## Selection among crystals of space group P-3m1 by electronic permittivity

Which of the 12 crystals of space group P-3m1 has an electronic permittivity of 10.6, to within 0.2? Calculations with LDA in VASP answer this, taking one candidate at a time.

The table lists the band gap of each candidate as obtained in earlier calculations.

| candidate | band gap (eV) |
|---|---|
| Y2O3 | 4.122 |
| Ca2ZnO3 | 3.350 |
| MgBe2As2 | 0.275 |
| LaYO3 | 3.577 |
| MgBe2N2 | 4.151 |
| Sr2CaF6 | 6.865 |
| Mg2ZnO3 | 3.344 |
| Ca5ZnO6 | 3.522 |
| ScAlCu2O4 | 2.063 |
| MgBe2P2 | 0.497 |
| ScGaCu2O4 | 1.267 |
| Ca2CdO3 | 2.578 |

The choice is guided by earlier results for crystals of space group P-3m1, in which a larger band gap was mostly accompanied by a lower electronic permittivity.

1. The first run, on Mg2ZnO3, yields 3.6.
2. Too low. Next: MgBe2P2, with a smaller band gap (0.497 eV). Result: 9.7.
3. The value is below the target, which calls for a smaller band gap. MgBe2As2, at 0.275 eV, gives 10.7.

This crystal is the one sought, and the search ends after three runs.